The goal is a volume per atom of 13.552 Å³ for ScInCu2O4 (C2/m), within 0.020 Å³. We vary the biaxial strain in the (001) plane and calculate each setting with MACE-MPA-0 in MACE 0.3.16. We pick the answer from -2.25, -1.5, -0.75 and 0 %, because those are the only settings we can run.

Starting at 0 %, we obtain 13.753 Å³.

With the value too high, we turn to −1.5 %, because stretching a crystal usually gives it more volume. This run gives 13.556 Å³.

This meets the target of 13.552 Å³ within the tolerance, which ends the search after two runs.